The question is at which share of Cl replaced by Br the mean nearest-neighbour distance of CdCl2 (P-4m2) comes to 2.502 Å, within 0.005 Å. It is settled by PBE+D3(BJ) calculations run in Quantum ESPRESSO. Runs are possible only at 0, 25, 50, 75 and 100 %.

Starting at 75 %: 2.564 Å.

Too high, with no direction known from one run. Second run at 50 %: 2.541 Å.

By a straight line through the last two points, the target lies at about 8 %. The run at 0 %, the closest setting available, gives 2.493 Å.

Target bracketed by 0 % and 50 %. Next run at 25 %, between them: 2.517 Å.

No setting meets the target of 2.502 Å. The results of 0 % and 25 %, neighbouring settings, lie on either side of it, but neither is within the tolerance. Closest is 0 %, with 2.493 Å. A straight line between the two results reaches 2.502 Å at about 9 %.

The runs, in the sequence they were carried out:

| share replaced (%) | mean nearest-neighbour distance (Å) |
|---|---|
| 75 | 2.564 |
| 50 | 2.541 |
| 0 | 2.493 |
| 25 | 2.517 |